Problem: which of 9 crystals that contain yttrium has an electronic permittivity of 10.922, to within 0.200? We calculate the electronic permittivity with r2SCAN+D3(BJ)-ATM in the unnamed code, one candidate at a time. Keep in mind that the geometries come from an r2SCAN relaxation carried out beforehand.

From earlier calculations we have the following values of band gap for the candidates.

| candidate | structure | band gap (eV) |
|---|---|---|
| Li2YSbTe4 | P2/m | 1.1 |
| LuYO3 | C2/m | 4.7 |
| Y2O3 | P-3m1 | 4.7 |
| Li2YSbTe2Se2 | P2/m | 0.9 |
| YScSi2O7 | C2 | 5.3 |
| YCuO2 | R-3m | 2.9 |
| YNbO4 | C2/m | 3.8 |
| Li2YSbSe4 | P2/m | 1.4 |
| La2YCu3O6 | C2/m | 2.8 |

Earlier results for crystals that contain yttrium show that those with a larger band gap mostly have a lower electronic permittivity. We use this to decide which candidate to try next.

The first calculation, for YNbO4, gives 3.978. As the value falls short of the target, the next candidate is chosen with a smaller band gap. This is Li2YSbTe4 (1.1 eV), which yields 11.041. That makes it the crystal we set out to find.